Task: find the thickness of a film with (110) faces at which the minimum direct gap of Ge2N2O (Cmc2_1) reaches 2.64 eV within 0.01 eV, using r2SCAN calculations in VASP. The search is restricted to the settings 4.9, 9.8, 14.8 and 19.7 Å.

First, at 4.9 Å, the result is 2.60 eV. With the extreme setting the value is too low, which leaves settings on one side only. 14.8 Å comes next and gives 2.72 eV. Between 4.9 Å and 14.8 Å the target is crossed. At 9.8 Å: 2.65 eV. This matches 2.64 eV within the tolerance. The search ends after three runs.